Which of 9 crystals of space group P-4m2 has a net spin moment per atom of 1.368 μB, within 0.030 μB? Candidates were calculated one after another with LDA in FLEUR MaX-R8.1. All calculations were performed on structures relaxed beforehand with PBE. Values of the density of states near the Fermi level from earlier calculations are available for all candidates and are collected in the table below.

```
candidate,DOS within 0.2 eV of the Fermi level (states/eV per atom)
Fe3Co3Pt2,1.100
Mn3Fe3Pt2,1.872
MnFeNi3Pd3,0.785
Fe2Ni3Pt3,0.984
TiNbO4,0.755
Fe3Pd3Pt2,1.004
Fe2Ni3Au3,1.329
Fe2Co3Ni3,0.845
Fe3Ni3Pt2,1.077
```

For crystals of space group P-4m2, earlier results indicate that the net spin moment per atom is mostly larger where the density of states near the Fermi level is higher. This served as a guide in the search.

Starting with Fe2Ni3Pt3, we obtain a net spin moment per atom of 1.143 μB. With the value below the target, we turned to Fe3Co3Pt2, whose density of states near the Fermi level is higher at 1.100 states/eV per atom, giving 1.664 μB. Following the linear estimate of about 1.034 states/eV per atom for the density of states near the Fermi level, the next candidate was Fe3Pd3Pt2 (1.004 states/eV per atom), which yields 1.309 μB. From the last two results, a straight line meets the target at a density of states near the Fermi level of roughly 1.020 states/eV per atom. Among those left, Fe3Ni3Pt2 is nearest with 1.077 states/eV per atom, and its result is 1.360 μB. No other candidates were needed, because this crystal meets the target of 1.368 μB within the tolerance.